We search 12 crystals that contain tantalum for a volume per atom of 16.538 Å³, within 0.300 Å³. Candidates are calculated one by one with PBE in GPAW. The mean atomic mass is already known for each candidate.

| candidate | mean atomic mass (u) |
|---|---|
| TaBrO2 (P4/mmm) | 73 |
| TiTaAl3Ag (Amm2) | 70 |
| Ta2O5 (Pbam) | 63 |
| HfTaNbC3 (P-3m1) | 81 |
| Ti2TaMoSi4 (Pmm2) | 61 |
| Ta2NbV2C5 (Cm) | 62 |
| HfTaSiC (R3m) | 100 |
| HfTa2Si9C12 (P31m) | 39 |
| TaGe2Pb2C (P3m1) | 125 |
| CsLiTa2O6 (Fm-3m) | 60 |
| Ta2PtWSi2Ge2 (Pm) | 118 |
| TaAgO3 (R-3c) | 67 |

In crystals that contain tantalum, a higher mean atomic mass tends to come with a larger volume per atom. Earlier results show this, and it steers the next pick.

First comes Ti2TaMoSi4, with a result of 15.164 Å³.

This lies below the target. We move to a higher mean atomic mass and pick TiTaAl3Ag (70 u). It gives 16.551 Å³.

So this crystal is the one. The search took two runs.